Using PBEsol in Quantum ESPRESSO, we calculate the maximum atomic spin moment of 12 films with (110) faces, one at a time, until we find one at 3.0 μB within 0.1 μB. Before these calculations, all structures were relaxed with PBE.

Earlier calculations provide the density of states near the Fermi level of every candidate, as listed here.

| candidate | crystal structure | film | DOS within 0.2 eV of the Fermi level (states/eV per atom) |
|---|---|---|---|
| NiPt(110) | – | 8 Å, Pt at the surface | 1.66 |
| Mn3Pt5Re2Sb5(110) | – | 11 Å, Re at the surface | 0.51 |
| NiPdPt2(110) | Pmmm | 8.9 Å | 1.74 |
| AlFe(110) | – | 8 Å, Al at the surface | 0.98 |
| MnGa(110) | P4/mmm | 13.4 Å | 0.62 |
| MnNi(110) | P4/mmm | 12.5 Å | 0.58 |
| LiMnNi(110) | – | 8 Å, Li at the surface | 0.71 |
| MnFeNi(110) | – | 8 Å, Fe at the surface | 1.10 |
| MnNi2(110) | – | 8 Å, Ni at the surface | 1.14 |
| FeNi(110) | P4/mmm | 10.7 Å | 0.86 |
| CoPt(110) | P4/mmm | 11.4 Å | 1.31 |
| Al3Co5Pt2(110) | – | 10 Å, Pt at the surface | 1.06 |

We can use what earlier results tell us about films with (110) faces. In these, the ones with a higher density of states near the Fermi level mostly have a smaller maximum atomic spin moment, and this steers the search.

We begin with Mn3Pt5Re2Sb5(110), which gives 4.0 μB. That is too high, so next we take a crystal with a higher density of states near the Fermi level: AlFe(110), whose density of states near the Fermi level is 0.98 states/eV per atom. It gives 2.1 μB. A linear estimate from the last two results suggests a density of states near the Fermi level of roughly 0.76 states/eV per atom. LiMnNi(110), with 0.71 states/eV per atom, is the nearest candidate left, and its result is 3.5 μB. From a straight line through the previous two results, the target should sit at a density of states near the Fermi level near 0.81 states/eV per atom. The best match left is FeNi(110), whose density of states near the Fermi level is 0.86 states/eV per atom, and it gives 3.0 μB. So this crystal is the one we were searching for, and we can stop here.